We searched for the biaxial strain in the (001) plane that gave TiO2 (I4_1/amd) a mean nearest-neighbour distance of 1.88 Å, within 0.01 Å. The calculations used Buckingham in LAMMPS 22 Jul 2025. The available settings were -3, -2, -1 and 0 %. No others could be used.

At 0 %, the first run gave 1.93 Å. The current value was too high. The next step followed from the fact that stretching a crystal usually moves its atoms apart. We chose -1 %. It gave 1.91 Å. The result improved but did not reach the target. At -2 %, further along, we got 1.90 Å. We had moved the right way, though not enough. A run at -3 % gave 1.88 Å. The target was 1.88 Å, and this result fell within the tolerance. The search ended.

Here is the full record of runs, from first to last.

```
strain (%),mean nearest-neighbour distance (Å)
0,1.93
-1,1.91
-2,1.90
-3,1.88
```